This search looks for the biaxial strain in the (0001) plane that brings the strain normal to the plane of Zr2Hf3C2N3 (R3m) to −0.96 %. A deviation of up to 0.10 % is accepted. All runs use PW91 in SIESTA. Runs were possible only at the settings -1.6, -0.8, +0.8 and +1.6 %.

Run one is at −1.6 %, with a result of 1.04 %. The value obtained so far is too high. Since a crystal that is stretched in a plane usually gets thinner across it, the search moves to +0.8 %. This run gives −0.48 %. A linear estimate from the last two points puts the target near +1.56 %. We run at +1.6 %, the closest setting available. The result is −0.94 %. The result falls within the tolerance. In total, the search took three runs.